### Tuning the volume per atom of Ti3PdSi4 (Pc) by strain along [010] under uniaxial stress

Goal: a volume per atom of 14.788 Å³ (within 0.009 Å³) for Ti3PdSi4 (Pc), reached by changing the strain along [010] under uniaxial stress. Calculations were done with MACE-MPA-0 in MACE 0.3.16. The possible settings were -2, -1, 0, +1 and +2 %, and runs were restricted to these.

We started at 0 %, which gave 14.743 Å³. Because stretching a crystal usually gives it more volume and the last result was too low, the next setting followed directly: +2 %. Its run gave 14.833 Å³. Following a straight line through the last two points, the target should be reached near +1.0 %. We used +1 %, the nearest available setting, and obtained 14.788 Å³. With that, the target was met and the search was closed.